Selection of crystals with the fluorite structure by elastic constant C12

For 12 crystals with the fluorite structure, the elastic constant C12 is calculated successively with PET-OMAD-S in UPET until one is found with a value of 46 GPa, within 4 GPa.

The volumes per atom of the candidates are known from previous calculations and are given below.

| candidate | volume per atom (Å³) |
|---|---|
| TiAl2 | 19.38 |
| PtSi2 | 15.86 |
| SrCl2 | 27.47 |
| NiGe2 | 15.16 |
| PdGe2 | 17.79 |
| PbCl2 | 27.68 |
| BaF2 | 19.45 |
| NiSi2 | 13.08 |
| AuSb2 | 25.88 |
| SiPb2 | 28.37 |
| PdSn2 | 22.30 |
| PdSi2 | 15.87 |

For crystals with the fluorite structure, the elastic constant C12 has been found in most cases to decrease as the volume per atom increases, which informs the selection of the next candidate. Starting with NiGe2, the calculated elastic constant C12 amounts to 82 GPa. This result is too high, so a crystal with a larger volume per atom is taken next: BaF2, whose volume per atom is 19.45 Å³. It gives 49 GPa. Accordingly, this is the crystal sought, and no further candidates need to be examined.